Among 11 crystals that contain aluminium, we look for a crystal whose mean nearest-neighbour distance equals 2.2719 Å within 0.0300 Å. Each candidate is calculated in turn with PET-OMAD-S in UPET.

The table below lists the mean atomic mass of each candidate, which is known beforehand.

```
candidate          mean atomic mass (u)
Al4Pt (I4/m)                       60.6
AlRu (NiAs type)                   64.0
HfNbAlN3 (P3m1)                    56.7
Al2Si (P-3m1)                      27.3
La6MgAl (P4/mmm)                  110.6
AlGa2As3 (Cc)                      65.2
AlIn6N7 (I-4m2)                    58.1
AlPt3 (I4/mcm)                    153.1
Ti4AlInN2 (P-6m2)                  45.2
Al3B3As2N4 (Cm)                    26.6
ScAl4GaN6 (P3m1)                   25.6
```

Among crystals that contain aluminium, a higher mean atomic mass mostly goes with a larger mean nearest-neighbour distance in earlier results. We use this trend to choose the next candidate. We start with La6MgAl, whose mean nearest-neighbour distance comes out at 3.4472 Å. Being above the target, this points to a crystal with a lower mean atomic mass, and ScAl4GaN6, at 25.6 u, yields 1.9144 Å. A linear estimate from the last two points suggests a mean atomic mass near 45.4 u. The closest remaining candidate is Ti4AlInN2, at 45.2 u, giving 2.2732 Å. We reach the target with Ti4AlInN2, at 2.2732 Å, after three runs in total.